The aim is to find the strain along [111] under uniaxial stress at which ZnO (zinc blende) has a volume per atom of 11.74 Å³, to within 0.01 Å³. Runs are made with Tersoff in LAMMPS. Possible runs are restricted to the settings -3, -1.5, 0, +1.5 and +3 %.

Starting at 0 %, the value comes out as 11.79 Å³. So far the result is too high. From physics we know that stretching a crystal usually gives it more volume. Following that, the next run is at -1.5 %, which gives 11.73 Å³. This is within the tolerance, so the search stops here.